The exercise asked at which pressure the density of ScNbO4 (P-4m2) reached 5.70 g/cm³, within 0.02 g/cm³. Calculations with PBEsol in GPAW 26.7.0 were used to answer it. Calculations were limited to the settings 0, 3, 6 and 12 GPa.

We began at 0 GPa and obtained 5.39 g/cm³. At this stage the value was too low. It is known that pressure raises the density. The search therefore continued with 6 GPa, and the result was 5.56 g/cm³. A straight line through the last two runs reached the target at about 10.9 GPa. The nearest available setting was 12 GPa, which gave 5.70 g/cm³. The result was close enough to 5.70 g/cm³, within the tolerance, and the search stopped here.